Screening crystals of space group P6_3mc that contain carbon by density of states near the Fermi level

Among 14 crystals of space group P6_3mc that contain carbon, the aim was a density of states near the Fermi level of 0.435 states/eV per atom to within 0.020 states/eV per atom. Each candidate was calculated in turn with PBE in GPAW. Each candidate's mean nearest-neighbour distance, taken from earlier calculations, is given in the table.

| candidate | mean nearest-neighbour distance (Å) |
|---|---|
| Si2GeC | 2.05 |
| TaSiC2 | 1.97 |
| IrBC | 1.72 |
| Ge3C | 2.15 |
| VSbC2 | 2.04 |
| ReBC | 1.88 |
| VSiC2 | 1.92 |
| GePb2C | 2.45 |
| RuBC | 1.80 |
| OsBC | 1.81 |
| GeSn2C | 2.35 |
| TaC | 2.09 |
| TiC | 2.05 |
| NbSiC2 | 1.97 |

In earlier results for crystals of space group P6_3mc that contain carbon, the density of states near the Fermi level was mostly lower when the mean nearest-neighbour distance was larger. The candidates were chosen with this in mind.

The search began with ReBC, at 0.247 states/eV per atom. The result was below the target, so IrBC came next, at a smaller mean nearest-neighbour distance of 1.72 Å. It gave 0.433 states/eV per atom. With this result the crystal was identified, and the search was complete.